### Following the lattice parameter a of Ru (hcp) as the pressure changes, up to the target value

We want the pressure at which Ru (hcp) has a lattice parameter a of 2.6874 Å, give or take 0.0010 Å. To find it we run WC calculations with Quantum ESPRESSO. Now, runs can be done at 0, 2, 4 and 6 GPa, but not at any other setting.

Our opening run at 0 GPa yields 2.7004 Å. What we have so far is too high. Physics helps here: pressure usually shortens the lattice parameters. Following that, the next setting is 2 GPa, and it gives 2.6950 Å.

The linear estimate from the last two runs is about 4.8 GPa. We take 4 GPa, as close as we can get, which gives 2.6898 Å. The last step helped but fell short, so the next run is at 6 GPa, further along. It gives 2.6847 Å. Here the search ends without a setting that works. The target of 2.6874 Å lies between the results for 4 GPa and 6 GPa, which are neighbours among the available settings, but neither result is within the tolerance. The closer of the two is 4 GPa, with 2.6898 Å, and a straight line between the two results would reach the target at about 4.9 GPa.